How the band gap of Zr2HfTiO8 (P2/m) depends on biaxial strain in the (001) plane: status of the search

This part concerns Zr2HfTiO8 (P2/m). Using r2SCAN calculations in the unnamed plane-wave code, I search for the biaxial strain in the (001) plane at which its band gap is 2.71 eV, give or take 0.01 eV. Runs are possible only at -1, 0, +1 and +2 %, so the answer has to come from these settings.

I started at 0 %, which gives 2.74 eV.

The value is above the target, and with a single point I cannot tell which way to move. I tried +2 % next and got 2.67 eV.

The linear estimate from the last two runs is about +0.9 %. At +1 %, the nearest setting I can use, the result is 2.70 eV.

Since this is within the tolerance, no further runs were needed.

For reference, here are the runs from this report in the order in which I carried them out.

| strain (%) | band gap (eV) |
|---|---|
| 0 | 2.74 |
| 2 | 2.67 |
| 1 | 2.70 |